## Looking through crystals of space group P1 that contain phosphorus for a set value of band gap

We have 10 crystals of space group P1 that contain phosphorus and want the one whose band gap is 1.50 eV, give or take 0.07 eV. Using r2SCAN in VASP, we compute the band gap candidate by candidate. We start from known values. Earlier calculations give the following formation energies:

```
candidate,formation energy (eV/atom)
Al5In3As4P4,-0.55
PtPb3P2,-0.07
Zn2Pb2SbAsP2,-0.06
Al3Ga2In3As2P6,-0.51
Al4Ga2Sb3AsP2,-0.41
Zn2Sn2SbAsP2,-0.20
Al4Ga2SbAs3P2,-0.53
Zn2Si2SbAsP2,-0.24
Zn2Ge2SbAsP2,-0.18
Cs3P2Br4Cl5,-1.34
```

We can use a trend from earlier results. For crystals of space group P1 that contain phosphorus, the band gap is mostly smaller where the formation energy is higher.

Starting with Al5In3As4P4, we get 1.76 eV. That is too high, so next we take a crystal with a higher formation energy: Al4Ga2Sb3AsP2, whose formation energy is -0.41 eV/atom. It gives 1.23 eV. A linear estimate from the last two results points to a formation energy of roughly -0.48 eV/atom. The closest remaining candidate is Al3Ga2In3As2P6, at -0.51 eV/atom, which gives 1.49 eV. At 1.49 eV, Al3Ga2In3As2P6 reaches the target. The search needed three runs.